Biaxial strain in the (100) plane as a route to a target volume per atom in AlGaIn2S6 (P1)

The aim is to find the biaxial strain in the (100) plane at which AlGaIn2S6 (P1) has a volume per atom of 23.292 Å³, within 0.070 Å³. Each run is a PBEsol calculation in GPAW. A run can be set up at -1.5, 0, +1.5 and +3 %, but not at any other setting.

The first setting is 0 %, and it gives 23.760 Å³. The current result is too high, and stretching a crystal usually gives it more volume. The search therefore continues with -1.5 %, which gives 23.323 Å³. This is within the tolerance. The search is complete.